A crystal with a set bulk modulus among crystals of space group I-4

Which of 11 crystals of space group I-4 has a bulk modulus of 60.7 GPa, within 7.0 GPa? The bulk modulus is calculated for one candidate at a time, with SevenNet-l3i5 in SevenNet 0.13.0.

The mean nearest-neighbour distance of each candidate is known from earlier calculations. The table below lists them.

```json
[
  {"candidate": "Si4PbC5", "mean nearest-neighbour distance (Å)": 1.93},
  {"candidate": "Si4SnC5", "mean nearest-neighbour distance (Å)": 1.93},
  {"candidate": "LiGa2CuSe4", "mean nearest-neighbour distance (Å)": 2.46},
  {"candidate": "AlAg2BSe4", "mean nearest-neighbour distance (Å)": 2.28},
  {"candidate": "Cu2HgSnSe4", "mean nearest-neighbour distance (Å)": 2.49},
  {"candidate": "Si4GeC5", "mean nearest-neighbour distance (Å)": 1.91},
  {"candidate": "ZrHfSiGeO8", "mean nearest-neighbour distance (Å)": 1.80},
  {"candidate": "SrCaW2O8", "mean nearest-neighbour distance (Å)": 1.95},
  {"candidate": "HfGe2SnO8", "mean nearest-neighbour distance (Å)": 1.85},
  {"candidate": "Zr2SiGeO8", "mean nearest-neighbour distance (Å)": 1.80},
  {"candidate": "MgZnHg2Te4", "mean nearest-neighbour distance (Å)": 2.75}
]
```

Earlier results for crystals of space group I-4 show a trend. Those with a larger mean nearest-neighbour distance mostly have a lower bulk modulus. This guides the choice of the next candidate. Si4PbC5 is calculated first. It gives 179.9 GPa. That is too high. Next comes a crystal with a larger mean nearest-neighbour distance: LiGa2CuSe4, at 2.46 Å. It gives 44.0 GPa. The value is too low, so the search moves to a smaller mean nearest-neighbour distance. AlAg2BSe4 has 2.28 Å, and its result is 57.6 GPa. This is the crystal the search was for. The search ends.